What biaxial strain in the (001) plane puts the mean nearest-neighbour distance of BaSe (rock salt) at 3.3354 Å? Within 0.0010 Å is good enough. We try settings one by one with PBE in GPAW 26.7.0. We can't pick any setting we like. We can run at 0, +0.8, +1.6 and +2.4 %, and only there.

Let's begin at +2.4 %. We get 3.3100 Å. Too low at the extreme setting. So we can drop that end and look only the other way. +1.6 % is next. The result is 3.3183 Å.

The straight line through the last two results reaches the target near -0.05 %. So next is 0 %, the closest we have. That gives 3.3355 Å. That is inside the tolerance. We end the search after three runs.